Calculations with SevenNet-l3i5 in SevenNet 0.13.0, one candidate at a time, look for a Young's modulus of 270.44 GPa within 5.00 GPa among 11 crystals that contain hafnium. From previous calculations, the candidates have the following volumes per atom:

| candidate | volume per atom (Å³) |
|---|---|
| HfGeSn2O8 (P-1) | 11.907 |
| HfTi4Ta5Si6 (Amm2) | 15.777 |
| Hf2TiNbN4 (I-4m2) | 11.079 |
| ZrHfVRe3 (P6_3mc) | 17.297 |
| Hf3Ti5N8 (P4/mmm) | 10.502 |
| Ba3HfSn2O9 (P-3m1) | 14.718 |
| HfTiV2Si8 (Amm2) | 14.330 |
| Sr3HfNb2O9 (P-3m1) | 13.856 |
| HfTiSi3Ge (C2) | 15.563 |
| Hf3NbN4 (Pm-3m) | 11.488 |
| HfWC (P3m1) | 14.163 |

Previous results for crystals that contain hafnium mostly pair a larger volume per atom with a lower Young's modulus, and candidates are chosen accordingly.

The first candidate, HfWC, gives 226.26 GPa.

Below the target, so a smaller volume per atom is tried next. HfGeSn2O8, at 11.907 Å³, gives 240.22 GPa.

Since the target is undershot, the next candidate is Hf2TiNbN4, whose volume per atom is smaller at 11.079 Å³, and it returns 275.78 GPa.

Linear estimate: volume per atom of about 11.203 Å³. Closest remaining candidate Hf3NbN4 (11.488 Å³) gives 270.62 GPa.

Match found after four runs: this crystal meets 270.44 GPa within tolerance.